## Minimum optical phonon frequency of ZrHf (WC type) as a function of biaxial strain in the (0001) plane

Using the unnamed code with PBEsol, runs for ZrHf (WC type) at different values of biaxial strain in the (0001) plane are made until the minimum optical phonon frequency comes within 0.80 cm⁻¹ of 81.55 cm⁻¹. Available settings for the runs: -3, -1.5, 0, +1.5 and +3 %, and no others.

The search starts at 0 %, which gives 79.73 cm⁻¹. That is too low, and one run does not show which way to move, so a second run goes at -3 %. It gives 68.29 cm⁻¹. Since the value moved the wrong way, +1.5 %, on the other side, is tried next and gives 83.68 cm⁻¹. Search ends without a match. The target of 81.55 cm⁻¹ lies between the results for 0 % and +1.5 %, which are neighbouring settings, but neither is within tolerance. Closest is 0 % at 79.73 cm⁻¹. A straight line between the two results reaches the target at about +0.7 %.